Goal: find the biaxial strain in the (10-10) plane at which AlGa2InO6 (P-3m1) has a density of 5.680 g/cm³ within 0.007 g/cm³, using PBE calculations in CP2K. Runs are possible only at -1.5, -0.75, 0, +0.75 and +1.5 %.

Starting at +0.75 % yields 5.569 g/cm³. So far the result is too low. Because stretching a crystal usually lowers its density, the search turns to -0.75 %. The run there gives 5.644 g/cm³. From the last two results, a straight line suggests roughly -1.47 %. The nearest choice is -1.5 %, which gives 5.680 g/cm³. The target of 5.680 g/cm³ is met within the tolerance, and the search is complete after three runs.